Calculations with CHGNet 0.3.0+D3(BJ) in the chgnet package determine at which biaxial strain in the (001) plane the in-plane stress of GeSn2Se6 (C2/m) reaches -0.447 GPa within 0.070 GPa. Calculations are available only at -2.4, -1.2, +1.2 and +2.4 %.

We start at -2.4 %, which gives -0.659 GPa.

-1.2 % is chosen next because the value is too low and more stretching needs more tensile stress. It gives -0.404 GPa.

This meets the target within tolerance, which ends the search.